## Finding the biaxial strain in the (001) plane at which Ni4Si3Ge (Pm) attains a target volume per atom

To find the biaxial strain in the (001) plane that gives Ni4Si3Ge (Pm) a volume per atom of 12.13 Å³ within 0.03 Å³, I ran a series of PBEsol calculations with VASP. I could run the calculations only at the following settings: -2.4, -1.2, 0, +1.2 and +2.4 %.

A first run at -1.2 % resulted in 12.02 Å³.

The last result was too low, and because stretching a crystal usually gives it more volume, the following run used 0 %. It returned 12.15 Å³.

Since this value lies within the tolerance, no further runs were needed, and the search took two runs in total.